The Young's modulus of ZnO (zinc blende) depends on the share of Zn replaced by Cd. Using r2SCAN in the unnamed code, we search for the setting that brings it to 58.33 GPa, within 3.00 GPa. Runs are available at 0, 25, 50, 75 and 100 % and at no other settings.

We begin at 50 % and obtain 70.84 GPa. Too high so far. To find out which way the value moves, we try 100 % and obtain 44.77 GPa. From the last two runs, a linear estimate gives about 74 %. The next run is made at 75 %, the setting closest to it, with the result 57.43 GPa. At 75 % the value of 57.43 GPa is close enough to the target, and the search is complete.